At what pressure does the lattice parameter a of Al5AuW2 (P4/mmm) come to 3.8240 Å, within 0.0050 Å? I answered this with PET-OMAD-S calculations in UPET. It should be said that runs could only be carried out at 0, 5, 10 and 15 GPa, and no intermediate settings were considered.

At 15 GPa, the first calculation gives 3.7603 Å.

It is known that pressure usually shortens the lattice parameters. As the result up to this point was too low, this pointed towards 5 GPa, which gave 3.8211 Å.

Since this is within the tolerance, the search stopped at this point, having taken two runs.